We seek the pressure at which Sr2ScVO6 (P4/mmm) has a lattice parameter c of 7.78 Å, within 0.01 Å. The calculations use PBEsol in SIESTA. Only the following settings can be computed: 0, 2, 4 and 6 GPa.

The search begins at 0 GPa. This gives 7.81 Å.

The value so far is too high. We know that pressure usually shortens the lattice parameters. The next setting is therefore 2 GPa. It gives 7.78 Å.

The target of 7.78 Å is met within the tolerance. The search stops here.